Selecting from crystals of space group I-4 by minimum direct gap

Find which of 12 crystals of space group I-4 has a minimum direct gap within 0.05 eV of 1.72 eV. Each candidate is calculated in turn, using r2SCAN in VASP 6.6.1. Each candidate's mean atomic mass is already available and is listed here.

\begin{tabular}{lr}
\hline
candidate & mean atomic mass (u) \\
\hline
ZnIn2S4 & 60.47 \\
SiGeSn2O8 & 38.84 \\
Al4SeC2S & 30.37 \\
Ga4InAs5 & 76.83 \\
Al2CdSe4 & 68.89 \\
ZnIn2Te4 & 115.06 \\
ZnSiPbSe4 & 88.08 \\
AlPSe4 & 62.31 \\
Ga2HgSe4 & 93.70 \\
LiSiBS4 & 24.87 \\
MgZnSi2As4 & 55.69 \\
ZnIn2Se4 & 87.27 \\
\hline
\end{tabular}

Among crystals of space group I-4, a higher mean atomic mass has mostly gone with a smaller minimum direct gap in earlier results, and we use this to choose.

Starting with LiSiBS4, the calculated minimum direct gap is 3.46 eV.

Too high. We therefore take ZnSiPbSe4, whose mean atomic mass is higher (88.08 u), and obtain 1.69 eV.

The result agrees with the target of 1.72 eV within the tolerance, so this is the crystal sought.